Search over biaxial strain in the (010) plane for a chosen mean nearest-neighbour distance of ScAl2GaN4 (Cm)

The mean nearest-neighbour distance of ScAl2GaN4 (Cm) was to be brought to 1.9366 Å, within 0.0010 Å, by choosing the biaxial strain in the (010) plane. Each run used PBEsol in CP2K 2026.2. Runs were possible only at 0, +0.8, +1.6 and +2.4 %.

The first run, at 0 %, gave 1.9288 Å.

The value so far was too low. Since stretching a crystal usually moves its atoms apart, the next run used +1.6 %, which gave 1.9432 Å.

A straight line through the two latest runs gave about +0.87 % for the target, so the next run was at +0.8 %, the closest available. It gave 1.9359 Å.

That met the target of 1.9366 Å within the tolerance, which closed the search.

All runs described above are listed below in the order in which they were made.

```
strain (%)  mean nearest-neighbour distance (Å)
0                                        1.9288
1.6                                      1.9432
0.8                                      1.9359
```